## Strain normal to the plane of Ba2HfTiO6 (Pmm2) as a function of biaxial strain in the (001) plane

A target strain normal to the plane of 0.40 %, with a tolerance of 0.07 %, is set for Ba2HfTiO6 (Pmm2). The required biaxial strain in the (001) plane is located by calculations with PET-OMAD-S in UPET. No settings other than -1, -0.5, +0.5 and +1 % can be used for runs.

At +1 %, a value of -0.69 % is obtained in the first run.

The value obtained so far is too low. Since a crystal that is stretched in a plane usually gets thinner across it, +0.5 % was run next, and -0.35 % was obtained.

A linear estimate from the last two runs places the target at about -0.60 %. The run is made at -0.5 %, the nearest available setting, and gives 0.37 %.

With this, 0.40 % is reached within the tolerance, and no further setting is tried.

All runs are reported below in the sequence in which they were performed.

```
strain (%)	normal strain (%)
1	-0.69
0.5	-0.35
-0.5	0.37
```